Finding the pressure that gives HfAlWC (P-6m2) the density we want

We want the pressure at which the density of HfAlWC (P-6m2) reaches 11.763 g/cm³, within 0.020 g/cm³, and we find it with PBEsol calculations in VASP. We can only run calculations at 0, 2, 4 and 8 GPa, so those are the settings we have to work with.

We begin with 2 GPa, which gives 11.651 g/cm³. Right now we are too low. Here the physics helps: pressure raises the density. That points us to 4 GPa, which gives 11.770 g/cm³. We are within the tolerance now, so we can stop. In total it takes two runs. Reading between the runs, we'd reach exactly 11.763 g/cm³ at about 3.88 GPa.